# The formation energy of crystals of space group Cm and the search for a wanted value

Among 12 crystals of space group Cm, we look for one whose formation energy comes to -0.64 eV/atom within 0.10 eV/atom, calculating the formation energy with PW91 in SIESTA 5.4.2 for one candidate after another. For each of the candidates, the mean nearest-neighbour distance has been determined in previous calculations. The values are as follows.

| candidate | mean nearest-neighbour distance (Å) |
|---|---|
| Zr3Ti3N4 | 2.13 |
| Mg3CdO4 | 2.03 |
| BaSrHfTiO6 | 2.17 |
| Rb2K2Se3S3 | 2.72 |
| CdSn3O4 | 2.23 |
| Hf2TiVO8 | 1.90 |
| Si5Ge5Sn2 | 2.49 |
| Mg6ZnCdO8 | 2.01 |
| Zr3Hf2TiN4 | 2.19 |
| Hf2TiNbO8 | 1.95 |
| AlInO3 | 1.92 |
| Li4SiGeO6 | 1.78 |

Previous calculations on crystals of space group Cm indicate that the formation energy is mostly higher where the mean nearest-neighbour distance is larger. This relation, limited to crystals of space group Cm, is used to choose the next candidate.

For the first candidate, Mg6ZnCdO8, the formation energy is found to be -2.44 eV/atom. This is too low, so a crystal with a larger mean nearest-neighbour distance comes next: Si5Ge5Sn2, whose mean nearest-neighbour distance is 2.49 Å. It gives 0.10 eV/atom. To bring the result down, a crystal with a smaller mean nearest-neighbour distance is chosen, namely Zr3Hf2TiN4 at 2.19 Å, and it yields -1.56 eV/atom. To raise the result, a crystal with a larger mean nearest-neighbour distance is chosen, namely CdSn3O4 at 2.23 Å, and it yields -1.06 eV/atom. With the value of -1.06 eV/atom for CdSn3O4 as the nearest result, the search has reached its end. What has been computed so far, read together with the rule that shaped the search, requires a mean nearest-neighbour distance between 2.23 Å and 2.49 Å. Among the candidates still untried, none has a mean nearest-neighbour distance in that range.